# Search among crystals that contain tellurium for a given longitudinal speed of sound

Which of 11 crystals that contain tellurium has a longitudinal speed of sound within 0.1 km/s of 4.8 km/s? Candidates are calculated one by one with PBE in VASP. The following values of the mean nearest-neighbour distance come from earlier calculations on the candidates.

```
candidate         mean nearest-neighbour distance (Å)
Zn3HgTe4 (P3m1)                                 2.702
Cd4TeSeS2 (Pm)                                  2.621
TaTe4 (P4/mcc)                                  2.900
LiNbTeO6 (R3)                                   1.935
Mg2TeS (P4/mmm)                                 2.808
Sc2TeO2 (I4/mmm)                                2.347
Cd4Te3Se (P-43m)                                2.774
ZnHg2Te3 (C2)                                   2.712
Mg4TeSeS2 (P3m1)                                2.535
ScTlTe2 (R-3m)                                  3.089
ZnHg2Te3 (Imm2)                                 2.748
```

The candidates are crystals that contain tellurium. For such crystals that contain tellurium, earlier results link a larger mean nearest-neighbour distance with a lower longitudinal speed of sound in most cases. The choice relies on this link.

ZnHg2Te3 (Imm2) is calculated first and gives 2.9 km/s.

Since the value is below the target, a crystal with a smaller mean nearest-neighbour distance is chosen next. This is Sc2TeO2 (2.347 Å), which gives 5.4 km/s.

On a linear estimate, the target corresponds to a mean nearest-neighbour distance of about 2.443 Å. Among the candidates not yet tried, Mg4TeSeS2 is closest with 2.535 Å. Its result is 4.8 km/s.

This crystal meets the target, which ends the search.